### Finding the biaxial strain in the (0001) plane for a target density in WS2 (P6_3/mmc)

At which biaxial strain in the (0001) plane does the density of WS2 (P6_3/mmc) come to 7.450 g/cm³? The answer is found by calculations with PET-MAD-S 1.6+D3(BJ) in UPET 0.3.1. A deviation of up to 0.030 g/cm³ is accepted. Runs are possible only at the following settings: -1.5, 0, +1.5 and +3 %.

The first run is at +3 %. It gives 7.263 g/cm³. The value so far is too low. Since stretching a crystal usually lowers its density, the next setting is taken from the side this points to. That setting is 0 %. It gives 7.642 g/cm³. A linear estimate from the last two runs puts the target near +1.5 %. The closest setting that can be used is +1.5 %. It gives 7.454 g/cm³. This meets the tolerance. The workflow ends the search.